## Selecting among crystals that contain bismuth by their elastic constant C11

The aim is to find, among 16 crystals that contain bismuth, a crystal whose elastic constant C11 is 75.55 GPa to within 1.00 GPa. Candidates were calculated one after another using rVV10 in the unnamed plane-wave code.

Values of the volume per atom from earlier calculations are available for all candidates and are shown in the table.

| candidate | volume per atom (Å³) |
|---|---|
| Bi2Te2Se (R-3m) | 34.00 |
| Bi2TeSe2 (R-3m) | 31.89 |
| BiSbTeSe2 (R3m) | 30.96 |
| InBiS3 (R3m) | 24.94 |
| BiTe (P-3m1) | 36.32 |
| Ga2GeBi2Te7 (P-3m1) | 31.67 |
| In2GeBi2Te7 (P-3m1) | 33.36 |
| GeBiSbTe4 (R-3m) | 33.23 |
| GeBi3SbTe7 (P3m1) | 34.34 |
| SnBiBr (P3m1) | 31.19 |
| Bi5SbTe7Se2 (P3m1) | 34.32 |
| Bi5AsTe3Se3 (P3m1) | 32.27 |
| InGe2BiS5 (P3m1) | 23.48 |
| Bi2Sb2S3 (R-3m) | 28.49 |
| Bi5PTe3Se3 (P3m1) | 31.79 |
| GeBiTe3 (P-31m) | 34.90 |

For crystals that contain bismuth, earlier results indicate that the elastic constant C11 is mostly lower where the volume per atom is larger. The choice of candidates follows this tendency.

The search begins with Ga2GeBi2Te7, which gives 46.11 GPa. The value lies below the target. InGe2BiS5, whose volume per atom is smaller at 23.48 Å³, is therefore calculated next and gives 77.86 GPa. Linear estimate from the last two points: target at a volume per atom of about 24.08 Å³. Closest remaining candidate: InBiS3, at 24.94 Å³. Result: 78.02 GPa. The result for InBiS3 does not follow the expected trend and moves away from the target. The volume per atom is therefore only a partial guide, and further candidates are considered. The next candidate is BiSbTeSe2, selected for its larger volume per atom of 30.96 Å³, since the previous value was too high. Its result is 76.49 GPa. This is the crystal that was looked for, and the search concludes after four runs.